Problem: at which pressure does the lattice parameter a of Ga2Fe3Co3C (P4mm) reach 3.733 Å, to within 0.002 Å? We answer this with PBE calculations in VASP. Keep in mind that calculations are available only at 0, 1.5, 3, 4.5 and 6 GPa, so the answer has to be one of these settings.

We start at 4.5 GPa and obtain 3.723 Å. So far the result is too low. Recall that pressure usually shortens the lattice parameters. Following that, we try 3 GPa next and obtain 3.733 Å. This meets the target of 3.733 Å within the tolerance, so no further runs are needed.